The question is at which share of In replaced by Al the transverse speed of sound of In2SbP (Cm) reaches 2.54 km/s, within 0.03 km/s. I answered it with PET-MAD-S 1.6 calculations in UPET 0.3.1. The calculations can only be done at 0, 25, 50 and 75 %. Any answer has to come from that set.

The first setting tried is 0 %, which gives 2.17 km/s. That first value was too low, and because it came from the setting at the edge of the range, there's just one direction left to try. 25 % came next and gave 2.33 km/s. A straight-line fit to the last two runs points to about 58 %. The nearest setting is 50 %, with a result of 2.53 km/s. This one is inside the tolerance, which ends the search.